### Finding the strain along [110] under uniaxial stress that gives W7Mo (P-4m2) a target transverse strain

At which strain along [110] under uniaxial stress does the transverse strain of W7Mo (P-4m2) come to 0.428 %, within 0.060 %? Calculations with PET-MAD-S 1.6 in UPET answer the question. For this question, the data set offers runs at -2, -1, +1 and +2 % and nowhere else.

At +2 %, the first calculation yields -0.578 %. Because the value is too low and a crystal that is stretched in one direction usually shrinks across it, the search chooses -1 % next. That run returns 0.303 %. The value moves toward the target without reaching it. We continue to -2 % and obtain 0.612 %. No setting meets the target. The results at -2 % and -1 %, two neighbouring settings, bracket 0.428 %, but neither lies within the tolerance. The closest is -1 %, with 0.303 %, and a straight line between the two results reaches the target at about -1.4 %.